## Tuning the change in volume per atom of Mg2Sn (antifluorite) by pressure

We look for the pressure that brings the change in volume per atom of Mg2Sn (antifluorite) to -9.8 %, to within 0.4 %, with r2SCAN calculations run in VASP. No setting other than 2, 4, 6 and 8 GPa can be run.

We start at 4 GPa and obtain -7.1 %. Since one run cannot tell which way lowers the value, the next run is at 2 GPa, giving -3.9 %.

The linear estimate from the last two runs is about 5.7 GPa, so the next run is at 6 GPa, the closest available setting: -9.9 %. The result is close enough to -9.8 %, and the search ends here.